# The share of Br replaced by I at which LiBr (rock salt) reaches a given transverse speed of sound

The runs below search for the share of Br replaced by I that gives LiBr (rock salt) a transverse speed of sound of 2.18 km/s, allowing 0.02 km/s either way. They were done with PBE in SIESTA 5.4.2. Calculations exist at 0, 25, 50, 75 and 100 %. Settings in between were not run.

The first run, at 100 %, gives 1.92 km/s. The first run used a setting at one end of the available range, and its value came out too low. Only settings on one side of it remain, so the next run uses 50 %. It gives 2.04 km/s.

That moved toward the target without reaching it. Going further, to 0 %, gives 2.36 km/s. From a straight line through the last two points, the target lies at about 28 %. The run at 25 %, which is closest to that, gives 2.18 km/s. This meets the target of 2.18 km/s within the tolerance. The search took four runs in total.